## Searching crystals that contain sulfur for a desired mean nearest-neighbour distance

Our target is a mean nearest-neighbour distance of 2.3648 Å, within 0.0090 Å, among 12 crystals that contain sulfur. Candidates are calculated one at a time with HISS+SOC in the unnamed plane-wave code.

For guidance we list the known mean atomic mass of each candidate:

<table>
<tr><th>candidate</th><th>structure</th><th>mean atomic mass (u)</th></tr>
<tr><td>PbSeS</td><td>P4/mbm</td><td>106.08</td></tr>
<tr><td>SnSeS</td><td>P4/mbm</td><td>76.58</td></tr>
<tr><td>SiSeS</td><td>P4/mbm</td><td>46.37</td></tr>
<tr><td>LiGaSeS</td><td>I2_12_12_1</td><td>46.92</td></tr>
<tr><td>Li2Ga2SeS3</td><td>C2</td><td>41.06</td></tr>
<tr><td>SrPtS2O</td><td>Cmcm</td><td>72.56</td></tr>
<tr><td>ZrS2</td><td>Pca2_1</td><td>51.78</td></tr>
<tr><td>GeSeS</td><td>P4/mbm</td><td>61.22</td></tr>
<tr><td>LiGaS2</td><td>I-42d</td><td>35.20</td></tr>
<tr><td>GaCuS2</td><td>I-42d</td><td>49.35</td></tr>
<tr><td>HfS2</td><td>Pca2_1</td><td>80.87</td></tr>
<tr><td>TiS2</td><td>Pca2_1</td><td>37.33</td></tr>
</table>

We are guided by earlier results for crystals that contain sulfur, in which a higher mean atomic mass mostly came with a larger mean nearest-neighbour distance.

For SnSeS, the first candidate, we obtain 2.4875 Å. The value lies above the target, so we move to LiGaSeS, whose lower mean atomic mass of 46.92 u should help. It gives 2.3477 Å. A linear estimate from the two latest results points to a mean atomic mass around 50.55 u, and GaCuS2 (49.35 u) is the nearest candidate still left. It gives 2.2862 Å. Against expectation, the value for GaCuS2 moved away from the target, so the mean atomic mass is only part of the picture. We continue nonetheless. To bring the result up, we pick a crystal with a higher mean atomic mass, namely SrPtS2O (72.56 u), and obtain 2.3609 Å. The result falls within the tolerance, so this is the crystal the search was after.